We looked for the biaxial strain in the (110) plane at which the density of Al2Au (I4/mcm) comes to 8.041 g/cm³, allowing a tolerance of 0.005 g/cm³. Each run used PBEsol in VASP 6.6.1. Bear in mind that we can only look at 0, +0.75, +1.5 and +2.25 %, since those are the settings for which runs can be done here.

At +1.5 %, the starting point, the result is 8.020 g/cm³.

The value so far is too low. Since stretching a crystal usually lowers its density, the next setting to try is +0.75 %, which gives 8.040 g/cm³.

That meets the target within the tolerance, which ends the search after two runs.